It was to be determined which of 11 crystals of space group R3 has a band gap of 2.57 eV within 0.10 eV. Candidates were calculated one after the other using FLEUR at the PBEsol level. The geometries used were obtained from a preceding relaxation with r2SCAN.

The mean atomic mass, already known for each candidate, is listed in the following table.

```
candidate  mean atomic mass (u)
Co3IrSi4                     60
Li2ZrTeO6                    33
Al3Pd4Pb                     89
Si7Ge                        34
Ga2AsN3                      43
AlGa2N3                      35
ScIn3O6                      49
YIn3O6                       53
Ag3SBr                       87
MgTi2ZnO6                    28
Cd2BiSbO6                    65
```

Among crystals of space group R3, a higher mean atomic mass has mostly been found together with a smaller band gap in earlier results. The choice of the next candidate is guided by this.

The search was started with ScIn3O6. Its band gap was found to be 2.14 eV. The value falls short of the target. Accordingly, AlGa2N3, whose mean atomic mass is lower at 35 u, was calculated next and yielded 2.55 eV. The target of 2.57 eV is thus met within the tolerance, and the search is concluded after two runs.